**Screening crystals of three elements by minimum direct gap**

I am looking for a crystal among 14 crystals of three elements whose minimum direct gap is 1.21 eV, within 0.10 eV. Each candidate is calculated in turn with G0W0@PBE in VASP. These calculations start from structures relaxed earlier with PBE+D3(BJ). Here is the mean atomic mass of each candidate, known beforehand.

| candidate | mean atomic mass (u) |
|---|---|
| SnSeS (P1) | 76.6 |
| Mo2Te3Se (P3m1) | 108.9 |
| W3MoS8 (Pmm2) | 75.3 |
| HfTiCl8 (P2) | 51.0 |
| Sb3AsSe3 (R3m) | 96.7 |
| MgGeO3 (P4mm) | 29.0 |
| Ga2SeS (P-3m1) | 62.6 |
| LiInBr4 (Cmmm) | 73.6 |
| CrTeO6 (Pm) | 34.4 |
| GaInSe2 (P-3m1) | 85.6 |
| In4Se3S (Pm) | 91.0 |
| ScGaO3 (P3m1) | 32.5 |
| W4Se3S5 (P1) | 94.4 |
| La2I3Cl3 (Amm2) | 95.6 |

Earlier results for crystals of three elements show that those with a higher mean atomic mass mostly have a smaller minimum direct gap. This guides the choice of the next candidate.

1. First candidate: W3MoS8, with a minimum direct gap of 1.89 eV.
2. Too high, so I pick GaInSe2, whose mean atomic mass is higher at 85.6 u. Its result is 1.16 eV.

So this is the crystal that fits the target of 1.21 eV. The search ends after two runs.